The aim is to find the biaxial strain in the (100) plane that gives Si3GeO8 (C2/m) a band gap of 4.229 eV, to within 0.020 eV. We run calculations with r2SCAN in VASP to find it. Before these calculations, the structures had been relaxed with a different method, PBE. The runs are limited to -0.5, 0, +0.5 and +1 %.

At 0 %, the first run gives 4.326 eV.
This is above the target. We cannot yet tell which way to move. A second run at +0.5 % gives 4.224 eV.
This is within the tolerance of the target, so the search ends.